## The lattice parameter a of AlAsO3 (R3m) as a function of the pressure

Using GPAW with PBE, we search for the pressure at which the lattice parameter a of AlAsO3 (R3m) comes to 5.2942 Å within 0.0040 Å. Runs are only possible at the following settings: 0, 1.5, 3, 4.5 and 6 GPa.

We start at 0 GPa, which gives 5.3625 Å. It is well established that pressure usually shortens the lattice parameters. With the current value too high, the sensible next choice is 3 GPa, and it yields 5.3252 Å. A straight line through the last two runs reaches the target at about 5.5 GPa. The nearest available setting is 6 GPa, which gives 5.2919 Å. With the result inside the tolerance around the target of 5.2942 Å, the search is complete.